Finding the biaxial strain in the (001) plane at which HfTiO4 (Pmmm) reaches a target volume per atom

Which biaxial strain in the (001) plane gives HfTiO4 (Pmmm) a volume per atom of 11.64 Å³? We accept results within 0.04 Å³. The calculations use VASP 6.6.1 with r2SCAN. We can only run the calculation at -2, -1, 0, +1 and +2 %. No other settings are available.

We start at -2 %. The result is 11.11 Å³. From physics we know that stretching a crystal usually gives it more volume. The current value is too low, so we move to -1 %. The result is 11.29 Å³. Fit a straight line to the last two points. It predicts the target at about +0.9 %. So we try +1 %, which gives 11.66 Å³. The value matches 11.64 Å³ within the tolerance, and no further run is needed.